We look for the share of Hf replaced by Zr that brings the density of HfNiSn (half-Heusler) to 9.966 g/cm³ within 0.100 g/cm³, using PET-OMAD-S in UPET 0.3.1. Runs are possible at 0, 25, 50, 75 and 100 %, and at no other setting.

The first run, at 100 %, gives 7.986 g/cm³. The run at the extreme setting returns a value below the target. This leaves settings on one side only, and the next candidate there is 75 %. It yields 8.660 g/cm³. The linear estimate from the last two runs points to about 27 %. We run at 25 %, the closest available setting, and obtain 10.024 g/cm³. This matches the target 9.966 g/cm³ within the tolerance, so no further run is needed. The search uses three runs.